Task: among 14 crystals that contain lithium, find one with a maximum zone-centre phonon frequency without LO shift of 345 cm⁻¹ ± 10 cm⁻¹. Each candidate is calculated separately with vdW-DF-cx in SIESTA. For every candidate, the mean nearest-neighbour distance is already available from previous calculations and is listed below.

| candidate | mean nearest-neighbour distance (Å) |
|---|---|
| Li3La (Fm-3m) | 3.23 |
| LiMgPtSn (F-43m) | 2.81 |
| LiMgAl (half-Heusler) | 2.76 |
| LiGaTe2 (I4/mcm) | 2.84 |
| Li2CuSb (Heusler) | 2.73 |
| Li2CuAs (Heusler) | 2.60 |
| Li2TaSbO6 (R3) | 1.98 |
| LiCoO2 (R-3m) | 1.97 |
| LiSbTe2 (P-3m1) | 3.01 |
| LiBiSO (P4/nmm) | 2.40 |
| LiSnBi (half-Heusler) | 3.14 |
| LiMgAuSn (F-43m) | 2.89 |
| LiCl (wurtzite) | 2.41 |
| LiBr (wurtzite) | 2.56 |

In earlier results for crystals that contain lithium, mean nearest-neighbour distances and maximum zone-centre phonon frequencies without LO shift mostly move in opposite directions: a larger mean nearest-neighbour distance, a lower maximum zone-centre phonon frequency without LO shift. The selection follows this trend.

LiCoO2 comes first and gives 578 cm⁻¹. The value exceeds the target, so the next candidate has a larger mean nearest-neighbour distance. LiBr, at 2.56 Å, gives 344 cm⁻¹. This crystal is the one sought, and the search ends here.